Screening crystals that contain chlorine for a chosen value of the band gap

Using SCAN in GPAW, we calculate the band gap of 8 crystals that contain chlorine one at a time until one comes to 2.3 eV, within 0.1 eV. Before these calculations, the structures were relaxed using PBEsol, which is not the method used for the values here.

The candidates and their known mean atomic masses are as follows.

```
candidate     structure  mean atomic mass (u)
Cu2ICl            P-4m2                  72.4
K2PtCl6           Fm-3m                  54.0
Li4ZnCdCl8        F-43m                  34.9
K3BaSe2Cl        P4/mmm                  64.0
SnSbCl             P3m1                  92.0
RbKPtCl6          F-43m                  59.1
Au2ClO3            R-3m                  79.6
CuCl        zinc blende                  49.5
```

The choice is guided by what earlier results show for crystals that contain chlorine, namely that a higher mean atomic mass mostly comes with a smaller band gap.

We calculate SnSbCl first and obtain 0.0 eV. The value is below the target, so we turn to a crystal with a lower mean atomic mass. For K3BaSe2Cl, at 64.0 u, the result is 1.3 eV. Too low. The next candidate, K2PtCl6, has a lower mean atomic mass (54.0 u) and gives 2.2 eV. So this crystal is the answer, matching 2.3 eV closely enough.